This section seeks the biaxial strain in the (0001) plane at which AlIn3P4 (R3m) attains a volume per atom of 24.46 Å³, to within 0.07 Å³, using PBEsol as implemented in VASP 6.6.1. Calculations are available only at -2, -1, 0, +1 and +2 %, so the answer can be given only in terms of these settings.

The first run, at 0 %, gives 24.09 Å³. The value obtained so far is too low, and since stretching a crystal usually gives it more volume, the next run was placed at +2 %, which gave 24.78 Å³. The last two runs, joined by a straight line, suggest that the target lies at about +1.1 %. The next run therefore uses +1 %, the nearest setting available, and gives 24.43 Å³. This lies within the tolerance of the target, and the search therefore ends here.

The table below summarises these runs, each listed in its place in the sequence of the work.

\begin{tabular}{lr}
\hline
strain (\%) & volume per atom (Å³) \\
\hline
0 & 24.09 \\
2 & 24.78 \\
1 & 24.43 \\
\hline
\end{tabular}